### Searching crystals that contain barium for a target effective electron mass

This record follows a search through 9 crystals that contain barium for an effective electron mass of 0.518 mₑ, within 0.010 mₑ. Each candidate is calculated in turn with LDA, using ABINIT. Before these calculations, all structures had been relaxed with PBEsol.

Earlier calculations give the band gap for every candidate, as shown in the following table.

| candidate | structure | band gap (eV) |
|---|---|---|
| BaZrO3 | cubic perovskite | 3.1 |
| Ba4S3O | Pm-3m | 1.4 |
| BaTeO4 | F-43m | 2.0 |
| Ba2BiAsO6 | Fm-3m | 1.5 |
| BaSe3 | P-42_1m | 0.9 |
| Ba2CuIO2 | R-3m | 2.1 |
| KBaNbPbO6 | F-43m | 1.4 |
| BaCaHf2O6 | Pm | 3.4 |
| BaTiO3 | P4mm | 1.8 |

For crystals that contain barium, earlier results suggest that a larger band gap usually comes with a larger effective electron mass, and the search follows this. First we calculate KBaNbPbO6, which gives 0.286 mₑ. Too low. Moving to a larger band gap, the search takes Ba2CuIO2, at 2.1 eV, which returns 0.842 mₑ. Drawing a straight line through the last two results, we expect the target near a band gap of 1.7 eV. BaTiO3, with 1.8 eV, is the nearest remaining candidate and gives 0.577 mₑ. The last two results, joined by a straight line, suggest a band gap of about 1.7 eV. Among those left, Ba2BiAsO6 (1.5 eV) is closest. The result is 0.300 mₑ. No candidate was found. Going by the results collected and the rule used to choose candidates, a crystal that meets the target would have a band gap between 1.5 eV and 1.8 eV. None of the candidates still untried falls there. The best result, 0.577 mₑ, belongs to BaTiO3.